**Searching crystals that contain magnesium for a chosen minimum direct gap**

In this example, the question is which of 9 crystals that contain magnesium has a minimum direct gap of 2.39 eV, within 0.20 eV. We calculate the minimum direct gap for one candidate at a time, using G0W0@PBE in ABINIT. As a preparation step, all crystal structures were relaxed with r2SCAN.

We already know the mean atomic mass of all candidates. It is listed below.

```
candidate,structure,mean atomic mass (u)
MgS,wurtzite,28.2
NaMgSb,P4/nmm,56.4
MgTe,wurtzite,76.0
CaMg2As2,P-3m1,47.7
MgSnTeSe,P3m1,87.4
NaMgBi,P4/nmm,85.4
MgHCl,P6_3/mmc,20.3
KMgP,P4/nmm,31.5
KMgSb,P4/nmm,61.7
```

Here a trend helps: among crystals that contain magnesium, a higher mean atomic mass mostly goes with a smaller minimum direct gap, according to earlier results. This guides which candidate to try next.

1. To start, we calculate MgS and obtain 5.12 eV.
2. The value lies above the target. A crystal with a higher mean atomic mass is therefore next: KMgSb, whose mean atomic mass is 61.7 u. It gives 1.83 eV.
3. From the last two results, a linear estimate points to a mean atomic mass of roughly 56.0 u. We try NaMgSb, whose mean atomic mass of 56.4 u is nearest, and obtain 1.86 eV.
4. This is too low, so a crystal with a lower mean atomic mass is taken next: CaMg2As2, with 47.7 u. It gives 2.33 eV.

This is the crystal we were looking for, so the search is finished.